We look for the biaxial strain in the (0001) plane that brings the mean nearest-neighbour distance of Si3C (P3m1) to 2.0212 Å, within 0.0006 Å, using r2SCAN calculations in VASP 6.6.1. We can compute the crystal only at -1, -0.5, 0, +0.5 and +1 %.

Starting at +0.5 %, we get 2.0266 Å. So far the result is too high, and physics points the way: stretching a crystal usually moves its atoms apart. The search therefore tries 0 % and obtains 2.0236 Å. A linear estimate from the last two results points to about −0.40 %. We run the closest setting, −0.5 %, and get 2.0210 Å. This one is within the tolerance, and the search finishes.